We look for a crystal with an effective hole mass of 1.40 mₑ, allowing 0.05 mₑ. There are 16 candidates, all crystals that contain magnesium. The calculations use PBEsol in ABINIT, one candidate at a time.

Earlier calculations provide the band gap. The table shows it for each candidate.

```
candidate           band gap (eV)
MgCd5Se4S2 (P3m1)            0.76
Mg2HfSiAs4 (I-4)             0.91
Mg3Zn3Te5Se (P31m)           1.02
Mg3HgTe3Se (R3m)             0.79
MgS (rock salt)              2.72
SrMgTi2O6 (I-42m)            2.31
MgZnSe2 (R3m)                1.56
Mg3P2 (P-3m1)                1.12
MgGeN2 (R-3m)                2.38
CaMg2BiP (P3m1)              0.60
Mg2ZnCdSe4 (P3m1)            1.20
Mg3ZnSe4 (Cm)                2.01
MgZnSe2 (Fd-3m)              0.30
RbMgBO3 (P6_3/mmc)           4.11
Mg3ZnO4 (P3m1)               2.13
Mg2ZnCdTe4 (P3m1)            1.12
```

The rule for crystals that contain magnesium is simple. A larger band gap mostly comes with a larger effective hole mass. So band gap guides the search.

We begin with Mg2ZnCdTe4 and get 0.31 mₑ. That is too low. So a crystal with a larger band gap is next: RbMgBO3, with 4.11 eV. It gives 1.42 mₑ. This crystal fits. The search stops here.